**Dependence of the volume per atom of MoN (P6_3mc) on biaxial strain in the (0001) plane**

The question is at which biaxial strain in the (0001) plane the volume per atom of MoN (P6_3mc) comes to 9.85 Å³ to within 0.03 Å³. It is answered by calculations with PET-OMat-S in UPET 0.3.1. The protocol allows calculations at -2, -1, 0, +1 and +2 % and at no intermediate or further settings.

The first run is made at 0 % and gives 10.11 Å³. At this stage the result is too high, and stretching a crystal usually gives it more volume. Setting -1 % is therefore run next. It gives 9.98 Å³. Drawing a straight line through the two latest results puts the target near -2.0 %, so the next run is at -2 %. It gives 9.84 Å³. With this result inside the tolerance, the search is concluded.

Each of the runs described is set out in the table that follows, in the order performed.

```
strain (%)  volume per atom (Å³)
0                          10.11
-1                          9.98
-2                          9.84
```